## Search over the pressure for a target lattice parameter c in Sc2AlInN4 (Imma)

We determine the pressure at which the lattice parameter c of Sc2AlInN4 (Imma) reaches 6.2678 Å within 0.0060 Å, using PET-OMat-S calculations in UPET. Calculations are available only at the following settings: 0, 3, 6 and 9 GPa.

The search starts at 6 GPa, giving 6.2788 Å. The result so far is too high. Given that pressure usually shortens the lattice parameters, 9 GPa is chosen next and yields 6.2499 Å. Neither 6 GPa nor 9 GPa, two neighbouring settings whose results enclose the target of 6.2678 Å, comes within the tolerance. 6 GPa is closest, with 6.2788 Å. By linear interpolation, the target would be reached at about 7.1 GPa.